A series of PBEsol calculations with VASP 6.6.1 was used to identify the pressure at which the electronic permittivity of AlGaAsP (Pmm2) comes to 10.06, within 0.02. Calculations are available only at the following settings: 0, 1.5, 3 and 4.5 GPa.

The first run, at 0 GPa, gives 10.39. The first run used the extreme setting and returned a value that was too high. This left settings on a single side of it, of which 3 GPa was tried next. The result was 10.15. Drawing a straight line through the two most recent runs gives an estimate of about 4.1 GPa. The nearest setting available is 4.5 GPa, which yields 10.06. This agrees with the target of 10.06 within the tolerance, and the search ends after three runs.

For reference, all calculations are collected below in the sequence in which they were carried out.

<table>
<tr><th>pressure (GPa)</th><th>electronic relative permittivity</th></tr>
<tr><td>0</td><td>10.39</td></tr>
<tr><td>3</td><td>10.15</td></tr>
<tr><td>4.5</td><td>10.06</td></tr>
</table>